**Determination of the pressure at which KI (NiAs type) attains a specified minimum direct gap**

The aim is a minimum direct gap of 4.001 eV (tolerance 0.010 eV) for KI (NiAs type), to be reached by adjusting the pressure. All runs are carried out with Elk 10.4.9 at the WC level. All crystal structures had first been relaxed with PBE before the values were calculated. No settings other than 0, 1, 2 and 3 GPa are available for runs.

The search is begun at 0 GPa, where 3.701 eV is found. The first run was made at an extreme of the available settings, and the value obtained was too low. Only the settings on one side therefore remain, and 2 GPa is taken next. It gives 3.921 eV. From a straight line through the two latest points, the target is expected at about 2.7 GPa. A run at 3 GPa, the nearest possible setting, gives 3.996 eV. The tolerance is met, and no further runs are needed. In all, three runs were made.